Using PBE in VASP, we look for a crystal with a volume per atom of 33.33 Å³, within 0.60 Å³, among 14 crystals of three elements. The candidates are calculated one by one.

The table below lists the mean atomic mass of each candidate, which is already known.

| candidate | mean atomic mass (u) |
|---|---|
| InTlTe (P-6m2) | 149 |
| ZrTi2B3 (P6/mmm) | 37 |
| Al4Co3Ni (P4/mmm) | 43 |
| VBe2P3 (P-3m1) | 27 |
| GaSn4S3 (P4/nmm) | 80 |
| GaTlS3 (P6_3/mmc) | 74 |
| Sr3SnO (Pm-3m) | 80 |
| TiHO (Pmmm) | 22 |
| GaInO2 (P4/mmm) | 54 |
| HfSi3O2 (R-3m) | 49 |
| KSi3I (P4mm) | 50 |
| RbVS3 (cubic perovskite) | 47 |
| Ge3SnSe4 (Pmmm) | 82 |
| Ge3BiH4 (Pm-3m) | 54 |

We pick candidates with one trend in mind. In earlier results for crystals of three elements, a higher mean atomic mass mostly came with a larger volume per atom.

We start with RbVS3. Its volume per atom is 21.06 Å³. Since we are below the target, we move to a higher mean atomic mass and try Ge3SnSe4, with a mean atomic mass of 82 u. This gives 23.88 Å³. That is too low, so the next candidate should have a higher mean atomic mass: InTlTe, with 149 u. It gives 33.51 Å³. This is within the tolerance, so this crystal is the one we were looking for.